At which pressure does the lattice parameter c of ZnSnO2 (P4mm) come to 4.5373 Å, within 0.0300 Å? This is answered with r2SCAN+rVV10 in VASP 6.6.1. Values can be obtained at 0, 1.5, 3, 4.5 and 6 GPa, but not in between.

The first run, at 6 GPa, gives 4.0138 Å. The result so far is too low. Since pressure usually shortens the lattice parameters, the next setting is 3 GPa. It gives 4.2016 Å. This is closer, but still short of the target. The next run goes on to 1.5 GPa. It gives 4.3400 Å. A straight line through the last two points crosses the target at about −0.6 GPa. The run at 0 GPa, the nearest setting, gives 4.5516 Å. The result is close enough to the target. The search took four runs.